Selection from crystals that contain calcium by effective electron mass

Calculations with PBE in CP2K 2026.2 were performed for one candidate at a time, to identify which of 10 crystals that contain calcium has an effective electron mass of 0.15 mₑ within 0.02 mₑ. Values of the minimum direct gap from earlier calculations are collected below for all candidates.

```
candidate   structure  minimum direct gap (eV)
Ca3Se2S         P-6m2                      3.0
SrCa2F6         P-3m1                      7.0
CaSnB2O6          R-3                      3.9
SrCaZr2O6      P4/mmm                      3.6
CaSc2HfO6          R3                      4.5
Ca3In2N4         C2/c                      0.8
CaZnCdS3         P3m1                      1.5
BaCaZr2O6        Amm2                      3.7
Ca3Zr2HfO9       Cmmm                      3.7
Ba4CaO5        I4/mmm                      2.2
```

Among crystals that contain calcium, a larger minimum direct gap has mostly gone with a larger effective electron mass in earlier results, and the selection was made accordingly.

The calculation for CaSnB2O6, taken first, yields 0.71 mₑ.

To lower the result, a candidate with a smaller minimum direct gap was selected: Ba4CaO5, with 2.2 eV. It gives 0.49 mₑ.

Since the value exceeds the target, CaZnCdS3 was taken next because of its smaller minimum direct gap of 1.5 eV. The result is 0.18 mₑ.

Linear estimate: a minimum direct gap of about 1.4 eV. Nearest remaining candidate: Ca3In2N4, with 0.8 eV. Result: 0.16 mₑ.

This crystal meets the criterion, and the search stops here.